Among 16 crystals that contain tin, which one reaches a band gap of 2.41 eV within 0.20 eV? r2SCAN calculations in GPAW test one candidate at a time. Relaxation of the crystal structures was done first, with PBEsol. The table lists the known mean atomic mass of every candidate.

| candidate | structure | mean atomic mass (u) |
|---|---|---|
| Na2SnTeO6 | R-3 | 38.83 |
| BaTi2SnO6 | Imm2 | 44.78 |
| SnGeSiC | P3m1 | 57.86 |
| Ca2SiGeSn2O10 | C2 | 36.14 |
| SiSn4C3 | P3m1 | 67.37 |
| AgSn | P4/mmm | 113.29 |
| Co3Sn2Te2 | R-3m | 95.63 |
| Na2MoSnO6 | R-3 | 35.66 |
| Ba3Ti2SnO9 | Cmmm | 51.36 |
| SnSiO4 | P2_1 | 35.13 |
| Sr2HfSnO6 | P4/m | 56.84 |
| NaLaTiSnO6 | P4mm | 42.45 |
| Sn2TeS | R-3m | 99.27 |
| Hf2Fe4SnC | P4/mmm | 88.89 |
| LaYSn6 | Fm-3m | 117.51 |
| CaSiSnO5 | C2/c | 33.36 |

The search is guided by a trend seen in earlier results for crystals that contain tin: where the mean atomic mass is higher, the band gap is mostly smaller. The first candidate is AgSn, with a band gap of 0.00 eV. Too low, so the search moves to a lower mean atomic mass. The choice is SiSn4C3, with 67.37 u, which gives 0.00 eV. To raise the result, a crystal with a lower mean atomic mass is taken: CaSiSnO5 (33.36 u). Its result is 4.23 eV. Drawing a straight line through the last two results gives a mean atomic mass of about 47.99 u. BaTi2SnO6, with 44.78 u, lies nearest and yields 1.67 eV. A straight line through the last two results puts the target at a mean atomic mass of about 41.48 u. Of the crystals left, NaLaTiSnO6 comes nearest (42.45 u) and gives 2.40 eV. This is the crystal that was looked for, and the search stops here.